**On the strain along [001] under uniaxial stress at which Cd7Si (P4/mmm) attains a set volume per atom**

Sought: the strain along [001] under uniaxial stress at which the volume per atom of Cd7Si (P4/mmm) reaches 20.52 Å³, within 0.01 Å³. This is answered by calculations with PBEsol in VASP 6.6.1. Runs can be performed at the following settings only: -0.5, 0, +0.5 and +1 %.

The first run is made at 0 %. Result: 20.48 Å³. The value so far is too low. Since stretching a crystal usually gives it more volume, +0.5 % was run next. It gave 20.52 Å³. The target is reached within the tolerance, and the search is stopped.